For Mg2AsCl (R3m), the goal is a strain normal to the plane of -2.350 % within 0.500 %, and PBEsol calculations in GPAW 26.7.0 are used to find the biaxial strain in the (0001) plane that achieves it. Runs were possible at -3, -1.5, +1.5 and +3 % and at no other settings, which limits the question to these points.

Starting at -1.5 %, the calculation returns 2.170 %.

The value so far was too high. Because a crystal that is stretched in a plane usually gets thinner across it, the next run used +3 %, which gave -5.161 %.

Following a linear estimate of about +1.3 % from the last two runs, we take the closest available setting, +1.5 %, which gives -2.360 %.

This meets the target of -2.350 % within the tolerance, and the search stops.